For 10 crystals of space group Pmn2_1, the band gap is calculated with SCAN in VASP, candidate by candidate, until one reaches 2.114 eV within 0.090 eV. These calculations start from structures relaxed with another method, PBEsol.

The mean atomic mass of each candidate is already known and is listed below.

| candidate | mean atomic mass (u) |
|---|---|
| TiPdGe2 | 75 |
| Ga2PN | 46 |
| Al2PN | 25 |
| NiPdSn2 | 101 |
| HfVO4 | 49 |
| Pd2SiGe | 78 |
| Li3AsO4 | 20 |
| MgZnO2 | 30 |
| AlInAs2 | 73 |
| Fe3NiB4 | 34 |

Earlier results for crystals of space group Pmn2_1 show that those with a higher mean atomic mass mostly have a smaller band gap. The search uses this to choose the next candidate.

First calculated is Ga2PN. Its band gap comes out as 0.000 eV.

Since the value is below the target, a crystal with a lower mean atomic mass is chosen next. This is Li3AsO4, at 20 u, and it gives 4.730 eV.

Linear estimate from the last two results: a mean atomic mass of about 34 u. Nearest candidate left: Fe3NiB4, with 34 u, giving 0.000 eV.

From the last two results, a linear estimate puts the target at about 28 u in mean atomic mass. Among those left, MgZnO2 is nearest at 30 u, and its result is 2.303 eV.

The search ends without a match. Based on the results so far and the rule that guided the search, the wanted crystal should have a mean atomic mass between 30 u and 34 u, but none of the untried candidates falls in this range. The closest result came from MgZnO2, with 2.303 eV.